Search over biaxial strain in the (11-20) plane for a set minimum direct gap of Zn5CdTe5Se (P3m1)

The question is which biaxial strain in the (11-20) plane brings the minimum direct gap of Zn5CdTe5Se (P3m1) to 0.202 eV, within 0.010 eV. Calculations with PBEsol in the unnamed plane-wave code answer it. The set of possible settings is limited to 0, +0.8, +1.6 and +2.4 %.

Run one is at 0 %. It gives 0.418 eV. The first setting lay at the edge of the range. The resulting value was too high. The search could only continue in one direction. It continued with +1.6 %. The value there is 0.274 eV. A straight line through the last two runs reaches the target near +2.40 %. The nearest available setting is +2.4 %. It gives 0.197 eV. This is close enough to 0.202 eV. The search is complete.

The runs are collected below. They are listed in the order they were carried out.

| strain (%) | minimum direct gap (eV) |
|---|---|
| 0 | 0.418 |
| 1.6 | 0.274 |
| 2.4 | 0.197 |